This workflow searches for the pressure that brings the lattice parameter c of W3MoSe8 (P-6m2) to 25.5654 Å (tolerance 0.0700 Å). Each run is a MACE-MPA-0+D3(BJ) calculation in MACE. No intermediate settings are available, as runs are limited to 0, 2, 4 and 8 GPa.

We start at 0 GPa, which gives 26.3553 Å. At this point the result is too high. It is known that pressure usually shortens the lattice parameters, so the search moves to 2 GPa, obtaining 25.9146 Å. The last two runs, joined by a straight line, point to about 3.6 GPa. Running at the nearest available setting, 4 GPa, gives 25.5454 Å. This meets the target of 25.5654 Å within the tolerance, which concludes the search.